**Locating the biaxial strain in the (0001) plane at which ScAuGe (P6_3mc) attains a required volume per atom**

We sought the biaxial strain in the (0001) plane at which the volume per atom of ScAuGe (P6_3mc) reaches 19.23 Å³, within 0.02 Å³, using PBE calculations in Quantum ESPRESSO. Runs are available at -1, -0.5, 0, +0.5 and +1 % and at no other settings.

Starting at 0 %, we obtain 18.99 Å³. Because stretching a crystal usually gives it more volume, a result that is too low points towards +1 %. The calculation at that setting gives 19.23 Å³. This meets the target within the tolerance, and the search is therefore complete.